**The pressure that gives GeBi2Te2S2 (Imm2) a chosen lattice parameter b**

For GeBi2Te2S2 (Imm2), the lattice parameter b depends on pressure. The aim is a value of 5.98 Å, within 0.01 Å. The calculations are done with vdW-DF-cx in SIESTA. The settings at which a calculation may be performed are restricted to 0, 2, 4 and 6 GPa.

A first calculation at 0 GPa gives 6.13 Å. So far the result was too high. It is known that pressure usually shortens the lattice parameters. That pointed to 2 GPa as the next setting. The run gave 6.04 Å. The last two runs give a straight line. That line hits the target at roughly 3.3 GPa. So the next run is at 4 GPa. It yields 5.98 Å. The target is 5.98 Å, and this is within the tolerance. We stop here.

The table below lists every run. The runs appear in the order in which they were made.

```
pressure (GPa)  b (Å)
0                6.13
2                6.04
4                5.98
```